At which share of S replaced by Se does the lattice parameter b of BiSbS3 (single layer) come to 7.22 Å? The tolerance is 0.01 Å. Runs are done with MACE-MPA-0 in MACE. The available settings are 0, 33.3, 50, 83.3 and 100 %. No others can be run.

Run 1, at 50 %: 7.09 Å. This is too low. One run does not show which way to go, so a second run is made at 33.3 %. It gives 7.06 Å. That step went the wrong way. Turning back to 83.3 % gives 7.18 Å. A straight line through the last two runs reaches the target at about 100 %. The nearest available setting is 100 %. It gives 7.23 Å. This lies within the tolerance. The search ends.